The question is at which share of Hf replaced by Nb the transverse speed of sound of HfC (rock salt) reaches 3.742 km/s, within 0.030 km/s. We answer it with PET-OMAD-S calculations in UPET 0.3.1. Only the settings 0, 25, 50, 75 and 100 % can be used here, so any value in between has to be judged from these runs.

We start at 50 %. This gives 3.885 km/s. The value is above the target. With only one point we cannot tell the direction, so we try 100 %, which gives 4.118 km/s. Drawing a straight line through the last two results, the target falls at about 19 %. The nearest setting we can use is 25 %. It gives 3.735 km/s. This is acceptably close to the target of 3.742 km/s, so the search is complete.